We want to find the pressure at which LaAlO3 (Imma) has a lattice parameter a of 5.2727 Å, within 0.0030 Å. The runs are done with PBEsol in VASP 6.6.1. Keep in mind that calculations are available only at 0, 2, 4 and 8 GPa, so the answer has to be one of these settings.

The calculation at 0 GPa comes out at 5.3386 Å. So far the result is too high. Recall that pressure usually shortens the lattice parameters. Following that, we try 4 GPa next and obtain 5.3045 Å. A straight line through the last two runs reaches the target at about 7.7 GPa. The nearest available setting is 8 GPa, which gives 5.2732 Å. At 8 GPa we obtain 5.2732 Å, which is close enough to 5.2727 Å. The search took three runs.